Search over strain along [001] under uniaxial stress for a wanted uniaxial stress in BaF2 (fluorite)

Runs with WC in ABINIT are to find the strain along [001] under uniaxial stress at which the uniaxial stress of BaF2 (fluorite) is −1.588 GPa, within 0.200 GPa. Only -2.4, -1.2, +1.2 and +2.4 % are available as settings.

The first setting, +1.2 %, gives 0.806 GPa.

The result so far is too high, and more stretching needs more tensile stress. −1.2 % is therefore next and gives −0.796 GPa.

A straight line through the last two results points to about −2.4 %. −2.4 % is the nearest setting and gives −1.580 GPa.

This is within tolerance, and the search ends after three runs.

The table lists each run in sequence.

```json
[
  {"strain (%)": 1.2, "uniaxial stress (GPa)": 0.806},
  {"strain (%)": -1.2, "uniaxial stress (GPa)": -0.796},
  {"strain (%)": -2.4, "uniaxial stress (GPa)": -1.580}
]
```